To identify which of 9 crystals that contain niobium had a formation energy of −0.622 eV/atom within 0.090 eV/atom, the candidates were calculated individually with r2SCAN in the unnamed code.

The following table gives the mean atomic mass of each candidate, which was known before the search began.

```
candidate     structure  mean atomic mass (u)
Nb5C2N3            R-3m                 53.06
KNb2AlO6         P4/mmm                 34.79
YNbBe2SiGe         P3m1                 50.09
TaNb2P3            Immm                 76.61
NbWMo2            F-43m                117.16
BaSrCa2Nb2O9      P-3m1                 42.33
NbCo2Rh          P4/mmm                 78.42
Nb2V2CN3           Imm2                 42.72
TaNbAg2O6           R-3                 58.56
```

Earlier work on crystals that contain niobium had shown a general tendency for a higher mean atomic mass to accompany a higher formation energy, and the search followed this tendency.

The search began with Nb5C2N3, which gave a formation energy of −0.975 eV/atom. To raise the result, a candidate with a higher mean atomic mass was selected, namely TaNbAg2O6 (58.56 u). It gave −2.151 eV/atom. The value for TaNbAg2O6 departed from the target rather than approaching it, indicating that factors other than the mean atomic mass were involved. To raise the result, a candidate with a higher mean atomic mass was selected, namely NbCo2Rh (78.42 u). It gave −0.169 eV/atom. A straight line through the last two results put the target at a mean atomic mass of about 73.88 u. Of the candidates left, TaNb2P3 came nearest, at 76.61 u, and it gave −0.646 eV/atom. This result identified the crystal that had been sought, after four runs.